Screening crystals that contain yttrium by volume per atom

Which of 10 crystals that contain yttrium has a volume per atom of 11.4 Å³, within 0.9 Å³? To find out, I calculated the volume per atom with PBEsol in VASP for one candidate after another.

I already had the mean atomic mass of each candidate. The list follows.

\begin{tabular}{lrr}
\hline
candidate & structure & mean atomic mass (u) \\
\hline
SrY2Bi2 & C2/m & 136.7 \\
YNiC2 & Amm2 & 42.9 \\
YCuCl4 & P4/mmm & 49.0 \\
CaY & C2/m & 64.5 \\
Y2Hf3O9 & P1 & 61.2 \\
YIn & CsCl type & 101.9 \\
YSb & rock salt & 105.3 \\
YAlSi & Cmcm & 48.0 \\
YN & rock salt & 51.5 \\
YRu2Si2 & I4/mmm & 69.4 \\
\hline
\end{tabular}

The choice of candidates follows earlier results for crystals that contain yttrium: there, those whose mean atomic mass is higher mostly have a volume per atom that is larger as well.

I started with SrY2Bi2, whose volume per atom came out as 34.8 Å³.

Since the result was too high, the next candidate needed a lower mean atomic mass. I chose YCuCl4, with 49.0 u, and got 21.5 Å³.

To bring the value down, I turned to a crystal with a lower mean atomic mass. That was YNiC2, at 42.9 u, which gave 11.8 Å³.

Since this result is within the tolerance, I stopped here. This is the crystal the search was for.